### Finding the biaxial strain in the (001) plane at which MgSe (zinc blende) reaches a target onset of strong absorption

The task is to find the biaxial strain in the (001) plane at which MgSe (zinc blende) has an onset of strong absorption of 5.37 eV, to within 0.01 eV. Calculations with r2SCAN (shifted to the DSH gap), performed in VASP, provide the answer. Each run must use one of the following settings: -3, -1.5, 0, +1.5 and +3 %.

Starting at −3 %, the value comes out as 5.45 eV.

An initial value above the target, obtained at the limit of the range, left settings on only one side to try. Next was 0 %: 5.37 eV.

This result lies within the tolerance of the target, and the search ends here.